We searched 9 crystals that contain iodine for a band gap of 3.340 eV (tolerance 0.200 eV), calculating one candidate after another with AM05 in SIESTA.

The table gives the formation energy of each candidate, taken from earlier calculations.

```
candidate    structure  formation energy (eV/atom)
SrTlI3            Cmcm                      -1.582
RbCaIBr2          Pmma                      -2.091
KCdI2Br         P4/mmm                      -1.124
K4HI3            Pm-3m                      -1.290
K4ICl3           Pm-3m                      -1.935
Cs4I3Br          Im-3m                      -1.907
KGeI2Br         P4/mmm                      -1.047
KIO3            P2_1/m                      -0.809
Rb2Au6P2IBr       P3m1                      -0.209
```

Earlier results for crystals that contain iodine suggest that the band gap is mostly smaller where the formation energy is higher, and the search uses this as a guide.

We began with KGeI2Br, which gives 0.225 eV. That is too low, so next is a crystal with a lower formation energy: RbCaIBr2, at -2.091 eV/atom. It gives 3.768 eV. The last two results, taken on a straight line, point to a formation energy near -1.965 eV/atom. Next is K4ICl3, closest at -1.935 eV/atom. It gives 4.747 eV. K4ICl3 does not follow the rule of thumb: its result lies further from the target, so the formation energy alone is not enough. We continued. Since the value was too high, I went for SrTlI3, with a higher formation energy of -1.582 eV/atom. It came out at 3.357 eV. This is the crystal sought, so the search ends here.